Suppose we need the Drude plasma energy of Ga3Ni2 (P-3m1) to be 5.470 eV, within 0.007 eV. Calculations with r2SCAN in the unnamed code tell us which biaxial strain in the (0001) plane achieves this. Calculations are available only at the following settings: -1, 0, +1 and +2 %.

The search opens with a run at 0 %, which gives 5.539 eV. The value is above the target, but a single run does not show the direction, so we try +2 % next and obtain 5.407 eV. A straight line through the last two runs reaches the target at about +1.0 %. The nearest available setting is +1 %, which gives 5.470 eV. Since this agrees with 5.470 eV within the tolerance, the search is complete after three runs.